**Among crystals that contain zinc: finding a crystal with a given effective electron mass**

The question was which of 10 crystals that contain zinc had an effective electron mass of 0.11 mₑ, within 0.02 mₑ. We calculated the effective electron mass one candidate at a time, with r2SCAN+D3(BJ) in VASP. Before these calculations, the structures were relaxed with PBEsol.

Each candidate had a minimum direct gap from previous calculations. These values are listed below.

| candidate | minimum direct gap (eV) |
|---|---|
| Mg6ZnS7 (R-3m) | 2.8 |
| ZnN2O6 (Pa-3) | 3.9 |
| NaZnHBr2 (Pmmm) | 3.0 |
| Zn2AsI (R3m) | 0.8 |
| MgZnSe2 (R3m) | 2.3 |
| ZnCd5Se4S2 (P3m1) | 1.2 |
| MgZnCd2S4 (P3m1) | 2.2 |
| Mg5ZnBiAsP2 (Amm2) | 0.7 |
| MgZn2SeS2 (I-4m2) | 2.6 |
| Mg2Zn3O5 (Imm2) | 2.1 |

We relied on a trend seen in crystals that contain zinc. Where the minimum direct gap was larger, the effective electron mass was mostly larger too. The next candidate was picked on that basis. We started with MgZn2SeS2. It gave 0.20 mₑ. Too high. The next candidate needed a smaller minimum direct gap. MgZnSe2 had 2.3 eV and gave 0.16 mₑ. Fitting a straight line to the last two results gave a minimum direct gap of about 1.9 eV. The next run was on Mg2Zn3O5, with 2.1 eV. The value was 0.28 mₑ. Against the rule of thumb, Mg2Zn3O5 took us further from the target. Clearly minimum direct gap was not the only factor. The search continued. To bring the result down, a crystal with a smaller minimum direct gap is needed, and ZnCd5Se4S2, with a minimum direct gap of 1.2 eV, gives 0.12 mₑ. This was the crystal we were looking for. The search stopped.